**Finding a crystal with the right effective hole mass among crystals of space group Pmc2_1**

The question here is which of 9 crystals of space group Pmc2_1 has an effective hole mass of 2.832 mₑ, within 0.070 mₑ. We calculate the effective hole mass one candidate at a time with PBEsol in GPAW. We start from what earlier calculations tell us about the band gap of each candidate:

\begin{tabular}{lr}
\hline
candidate & band gap (eV) \\
\hline
AlCdNO & 0.8 \\
CdHgS2 & 0.3 \\
SrCaH4 & 2.8 \\
Zn2TeSe & 1.1 \\
GePbSeS & 0.7 \\
AlInAs2 & 0.7 \\
ZnAlNO & 1.9 \\
AlBPN & 0.6 \\
TaSbO5 & 1.4 \\
\hline
\end{tabular}

We can use a trend from earlier results: among crystals of space group Pmc2_1, the band gap and the effective hole mass mostly rise together. So when the effective hole mass should be larger, we pick a candidate whose band gap is larger.

First up is TaSbO5, with an effective hole mass of 1.967 mₑ.

As the result falls short of the target, ZnAlNO, with a larger band gap of 1.9 eV, is calculated next and gives 0.960 mₑ.

With ZnAlNO we actually got further from the target, which the rule of thumb didn't predict. Clearly the band gap doesn't decide everything. With the value below the target, SrCaH4 is tried next for its larger band gap of 2.8 eV. The result is 2.825 mₑ.

That matches the target of 2.832 mₑ, and we can stop after three runs.